## Search among crystals of three elements for a target band gap

Among 9 crystals of three elements, one with a band gap of 1.35 eV (tolerance 0.20 eV) is sought. Candidates are calculated one by one using PBE+D2 in ABINIT. The geometries were taken from a previous relaxation with PBE. The mean atomic mass is already known for all candidates and is listed as follows.

| candidate | structure | mean atomic mass (u) |
|---|---|---|
| YAl3O6 | R3 | 26.6 |
| ScAl3O6 | R3 | 22.2 |
| ScGaN2 | P3m1 | 35.7 |
| K3S2O | P3 | 32.9 |
| ScIn3N4 | P-43m | 55.7 |
| NaHO | Cmcm | 13.3 |
| GaInN2 | P3m1 | 53.1 |
| NaMgSb | P4/nmm | 56.4 |
| ZnCdSe2 | P-4m2 | 83.9 |

The choice of candidates follows a trend seen earlier for crystals of three elements. Where the mean atomic mass is higher, the band gap is mostly smaller. NaHO is calculated first and gives 2.82 eV. Since the result is above target, K3S2O is chosen for its higher mean atomic mass of 32.9 u. It gives 1.39 eV. The search ends here with this crystal. Total: two runs.